The question was at which biaxial strain in the (100) plane the band gap of CdSnO3 (Cm) comes to 0.31 eV, within 0.01 eV. We answered it with PBE calculations in VASP. The accessible settings are restricted to -1, 0, +1 and +2 %.

A first calculation at 0 % yielded 0.36 eV. The value was too high, but one run cannot show the direction. We therefore ran a second calculation at -1 % and obtained 0.40 eV. Drawing a straight line through the last two results gives about +1.2 % for the target. The closest setting available, +1 %, gave 0.31 eV. This meets the tolerance. In total, the search required three runs.